For W2MoN3 (I4/mmm), the pressure is varied until the volume per atom is within 0.01 Å³ of 10.11 Å³. The runs use r2SCAN in the unnamed code. Only the following settings can be computed: 0, 2, 4 and 6 GPa.

At 0 GPa, the first calculation gives 10.28 Å³. The last result is too high. Given that pressure lowers the volume per atom, the search moves to 4 GPa. This setting yields 10.17 Å³. Fitting a straight line to the last two results puts the target near 6.2 GPa. The run is made at 6 GPa, the nearest available setting, giving 10.11 Å³. This run is within the tolerance. No further settings are tried.